Determination of the strain along [100] under uniaxial stress at which NaAlTe2 (I4/mcm) attains a prescribed volume per atom

This problem asks for the strain along [100] under uniaxial stress that brings the volume per atom of NaAlTe2 (I4/mcm) to 28.20 Å³, within 0.01 Å³. Each run is a PBEsol calculation in VASP 6.6.1. Runs are possible at 0, +1.5, +3 and +4.5 %, and at no intermediate or other setting.

The initial calculation at +1.5 % yields 27.98 Å³.
With the value too low, the choice of the next setting follows from physics: stretching a crystal usually gives it more volume. The run at +3 % gives 28.07 Å³.
A straight line through the last two runs reaches the target at about +5.2 %. The nearest available setting is +4.5 %, which gives 28.20 Å³.
The target is thus met within the tolerance, and the search concludes after three runs.

The runs described above are listed in the table below, in the order in which they were carried out.

```
strain (%)  volume per atom (Å³)
1.5                        27.98
3                          28.07
4.5                        28.20
```